Which of 12 crystals that contain bismuth has a mean nearest-neighbour distance of 2.548 Å, to within 0.040 Å? To answer this, the mean nearest-neighbour distance is calculated for one candidate at a time, with SCAN in VASP.

The table below gives the mean atomic mass of each candidate, which is known in advance.

| candidate | mean atomic mass (u) |
|---|---|
| NbBiSe4 (Cm) | 103 |
| Li3Bi (Fm-3m) | 57 |
| Sc2AlBiO6 (P-6m2) | 42 |
| InBi (rock salt) | 162 |
| HgBi3 (Cu3Au type) | 207 |
| InAgBi2 (P-6m2) | 160 |
| LuIn2Bi2As (P-6m2) | 150 |
| Ca6SiBiN2 (Fm-3m) | 51 |
| InBi (zinc blende) | 162 |
| Ba2NbBiO6 (P4/mmm) | 67 |
| LaAl2BiO6 (P-3m1) | 50 |
| SrPd2BiP (I4mm) | 108 |

Earlier results for crystals that contain bismuth show that those with a higher mean atomic mass mostly have a larger mean nearest-neighbour distance. This guides the choice of the next candidate.

Starting with LaAl2BiO6, we obtain a mean nearest-neighbour distance of 1.958 Å. The result is below the target. We therefore move to a higher mean atomic mass and take SrPd2BiP (108 u), which gives 2.660 Å. Assuming a straight line through the last two results gives an estimated mean atomic mass of 99 u. Of the candidates still open, NbBiSe4, with 103 u, is closest. It gives 2.615 Å. As the result lies above the target, the next choice is Ba2NbBiO6, with a lower mean atomic mass of 67 u. It gives 2.266 Å. This brings the search to a close after four runs. The target was 2.548 Å, and the results indicate that the wanted crystal should have a mean atomic mass between 67 u and 103 u. Since no untried candidate lies between these values, nothing further is computed. The best approach came from NbBiSe4, at 2.615 Å.